# Tuning the transverse strain of Sb2Se3 (Pnma) by strain along [001] under uniaxial stress

Calculations with MACE-MPA-0+D3(BJ) in MACE are used to find the strain along [001] under uniaxial stress at which Sb2Se3 (Pnma) attains a transverse strain of −0.630 %, to within 0.060 %. Calculations are available only at the settings -2, -1, +1 and +2 %.

At −2 %, the initial run gives 0.664 %. Physical reasoning fixes the next step. The present value is too high, and a crystal that is stretched in one direction usually shrinks across it, so the search continues with −1 %, giving 0.324 %. A straight line through the last two runs reaches the target at about +1.8 %. The nearest available setting is +2 %, which gives −0.594 %. This satisfies the tolerance, which concludes the search.

The runs described above are listed below in the order in which they were performed.

```json
[
  {"strain (%)": -2, "transverse strain (%)": 0.664},
  {"strain (%)": -1, "transverse strain (%)": 0.324},
  {"strain (%)": 2, "transverse strain (%)": -0.594}
]
```